### Screening crystals that contain copper for a specified transverse speed of sound

To find a crystal with a transverse speed of sound of 2.018 km/s, within 0.030 km/s, among 11 crystals that contain copper, the candidates are calculated successively with GFN1-xTB in tblite 0.8.0. The table below lists the volume per atom of each candidate, taken from earlier calculations.

| candidate | volume per atom (Å³) |
|---|---|
| CuBr (zinc blende) | 24.501 |
| Cu6BrCl5 (P31m) | 21.444 |
| Cu6Br5Cl (P31m) | 23.873 |
| Cu3AgBr4 (P-43m) | 26.087 |
| Cu3AgBr4 (Pm-3m) | 21.357 |
| CuCl (wurtzite) | 20.915 |
| CuAgHgI4 (P222) | 36.300 |
| CuI (zinc blende) | 29.681 |
| Cu4Br3Cl (Pm-3m) | 19.091 |
| Cu3BrCl2 (Immm) | 17.750 |
| Cu2ICl (R-3m) | 20.520 |

For crystals that contain copper, earlier results suggest that a larger volume per atom usually accompanies a lower transverse speed of sound, and the candidates are chosen with this in mind.

1. For Cu3BrCl2, the first candidate, the calculation yields 2.113 km/s.
2. Since the value exceeds the target, the next candidate should have a larger volume per atom. The choice falls on Cu4Br3Cl (19.091 Å³), which gives 2.000 km/s.

This crystal is therefore the one sought, and the search ends.